Goal: a minimum direct gap of 1.591 eV for GaInO3 (R-3), within 0.004 eV, by choosing the strain along [11-20] under uniaxial stress. Method: PBE, run in VASP 6.6.1. Runs are available only at -4.5, -3, -1.5 and 0 %.

The first run, at 0 %, gives 1.643 eV.

The first run used an extreme setting. Its value is too high. Only settings on one side remain. The next run uses -3 %. It gives 1.593 eV.

This falls within the tolerance. No further runs are needed.